The question addressed here is at which biaxial strain in the (0001) plane the density of Sc3In2N5 (R-3m) reaches 5.96 g/cm³, within 0.02 g/cm³. It is answered by PET-OMAD-S calculations in UPET 0.3.1. The set of settings at which runs are possible is limited to -2.4, -1.2, 0, +1.2 and +2.4 %.

At 0 %, the first calculation yields 6.17 g/cm³. The current value is too high. It is known that stretching a crystal usually lowers its density. The search therefore moves to +1.2 %, which yields 6.06 g/cm³. The straight line through the two most recent results meets the target at roughly +2.3 %. At +2.4 %, the nearest setting that can be used, the calculation gives 5.95 g/cm³. With this result inside the tolerance, the search ends.